At which pressure does the minimum direct gap of La2Ti3ZnO10 (I-4m2) reach 2.28 eV, within 0.01 eV? Calculations with PBE in VASP 6.6.1 answer this. Runs are possible at 0, 4, 8 and 12 GPa and at no other setting.

We start at 8 GPa. The result is 2.24 eV. The first result falls short of the target. A second point is needed to see the direction, so we calculate at 12 GPa and get 2.18 eV.

The linear estimate from the last two runs is about 5.3 GPa. The closest setting we can use is 4 GPa, and there the result is 2.28 eV. This meets the target of 2.28 eV within the tolerance, and the search ends.